Searching crystals that contain caesium for a wanted effective electron mass

Among 13 crystals that contain caesium, I searched for one with an effective electron mass of 0.357 mₑ, to within 0.030 mₑ, calculating candidates one by one with r2SCAN+rVV10 in VASP.

Earlier calculations give the following band gap for the candidates:

```
candidate	band gap (eV)
CsReO4 (I4_1/amd)	4.56
Cs2S3 (Cmc2_1)	1.66
Cs2GeCl6 (Fm-3m)	2.53
Cs2Al2Sb2O7 (P-3m1)	3.92
Cs2PtI6 (Fm-3m)	0.56
Cs2PtC2 (P-3m1)	1.31
CsKLaAgCl6 (F-43m)	3.85
CsCdF3 (cubic perovskite)	4.07
Cs2CaH2Cl2 (P4/mmm)	4.22
CsNaTa2O6 (Amm2)	2.82
Cs2TeCl6 (Fm-3m)	2.77
CsKAgSbCl6 (F-43m)	1.51
Cs2SeCl6 (Fm-3m)	2.71
```

For crystals that contain caesium, earlier results suggest that the effective electron mass is mostly larger when the band gap is larger. I pick the next candidate with this in mind.

My first calculation is for Cs2S3. The result is 0.647 mₑ.

The result is too high. Next is Cs2PtC2, whose band gap is smaller at 1.31 eV, and it gives 0.321 mₑ.

The last two results define a straight line that reaches the target at a band gap of about 1.35 eV. Of the candidates not yet calculated, CsKAgSbCl6 (1.51 eV) is closest, and its result is 0.362 mₑ.

This is the crystal I was looking for.